We seek, among 14 crystals of space group P3m1, a crystal whose effective electron mass is 0.617 mₑ to within 0.030 mₑ. Each candidate is calculated in turn using PBEsol in GPAW. Before the calculations, each structure was relaxed using PBE.

Values of minimum direct gap for the candidates, known from earlier calculations, are given in the table.

```json
[
  {"candidate": "MgZn3Se4", "minimum direct gap (eV)": 1.2},
  {"candidate": "AlGaInP3", "minimum direct gap (eV)": 1.0},
  {"candidate": "Rb3BiSbCl9", "minimum direct gap (eV)": 2.7},
  {"candidate": "AlInP2", "minimum direct gap (eV)": 1.1},
  {"candidate": "CaBe2CS", "minimum direct gap (eV)": 2.1},
  {"candidate": "Mg2ZnTe2S", "minimum direct gap (eV)": 0.5},
  {"candidate": "Mg2Cd2TeSe3", "minimum direct gap (eV)": 0.8},
  {"candidate": "K3BiSbCl9", "minimum direct gap (eV)": 2.7},
  {"candidate": "ZnCd5SeS5", "minimum direct gap (eV)": 0.6},
  {"candidate": "MgZn3Te4", "minimum direct gap (eV)": 1.1},
  {"candidate": "ZrSi5C6", "minimum direct gap (eV)": 0.7},
  {"candidate": "Al5GaSb6", "minimum direct gap (eV)": 0.6},
  {"candidate": "Mg4SiGeO8", "minimum direct gap (eV)": 3.7},
  {"candidate": "Na3BiSbCl9", "minimum direct gap (eV)": 2.7}
]
```

The choice is guided by a trend seen in earlier results for crystals of space group P3m1: a larger minimum direct gap mostly comes with a larger effective electron mass. We begin with ZrSi5C6 and obtain 0.323 mₑ. The result falls short of the target. We therefore choose MgZn3Se4, whose minimum direct gap is larger (1.2 eV), and obtain 0.102 mₑ. The result for MgZn3Se4 moved away from the target, against the rule of thumb. The minimum direct gap is therefore not the only factor. The search continues. Next is Rb3BiSbCl9, whose minimum direct gap of 2.7 eV is larger. Its result is 0.971 mₑ. From the last two results, a linear estimate gives a minimum direct gap of roughly 2.1 eV. Among the candidates left, CaBe2CS is nearest with 2.1 eV. The result is 0.604 mₑ. This crystal is the one sought, and the search ends.